This search looks for the thickness of a film with (001) faces giving CaSe (rock salt) a mean nearest-neighbour distance of 2.924 Å, with a tolerance of 0.001 Å. Each run is an r2SCAN calculation in VASP. Runs can only be done at 5.9, 8.8, 11.8 and 14.7 Å. Nothing in between is available.

We begin at 11.8 Å, which gives 2.938 Å.

The value is above the target. With only one point the direction is unknown, so we try 5.9 Å, which gives 2.924 Å.

This meets the target of 2.924 Å to within the tolerance, and the search ends.